For Pd (fcc), we search for the share of Pd replaced by Au that yields a mean nearest-neighbour distance of 2.934 Å, allowing a deviation of 0.009 Å. Each trial is a calculation with PET-MAD-S 1.6 in UPET 0.3.1. For this question we are restricted to runs at 0, 25, 50, 75 and 100 %.

A first calculation at 50 % returns 2.822 Å. The value so far lies below the target. Since one run cannot show the direction to go, we try 25 % next and obtain 2.808 Å. Since the value moved away from the target, we reverse and try 75 %, which gives 2.890 Å. The previous step moved toward the target without reaching it. We therefore continue to 100 %, where the result is 2.932 Å. That is within the tolerance around the target of 2.934 Å, which brings the search to an end.